The search covers 12 crystals of 5 elements, and ends when a candidate with an effective hole mass of 0.48 mₑ, within 0.05 mₑ, is found. Each PBEsol calculation is done in SIESTA 5.4.2.

For reference, the table below lists the band gap of every candidate from previous calculations.

```
candidate            band gap (eV)
Y2Sc2GaIn2N7 (Imm2)           1.15
Ba2SrHf2TiO9 (Cmmm)           2.51
ZrZnCu2Se3S (P1)              0.92
K4AgAuBiSb (Cm)               1.02
Y2Sc2AlInN6 (C2)              0.93
Li4Hg2SiGeO8 (Pm)             1.54
Mg3ZnCd2Se3S3 (Cm)            1.72
KLaSiCO6 (Pmn2_1)             3.73
Zn2Cd2HgSe3S2 (Cm)            0.56
BaSrHfTiO6 (Pmmm)             2.33
Al2Ga3Sb2As2P (Cm)            0.52
Zn5CdTeSeS4 (Cm)              1.00
```

Among crystals of 5 elements, a larger band gap has mostly gone with a larger effective hole mass in earlier results. The search uses this to pick the next candidate. The search starts with K4AgAuBiSb, which gives 1.19 mₑ. As the result is too high, the search moves to a smaller band gap, choosing Zn2Cd2HgSe3S2 (0.56 eV). This gives 0.18 mₑ. The result falls short of the target, so a crystal with a larger band gap is needed. Zn5CdTeSeS4, with 1.00 eV, gives 0.49 mₑ. This is the crystal that matches 0.48 mₑ, so the search finishes here.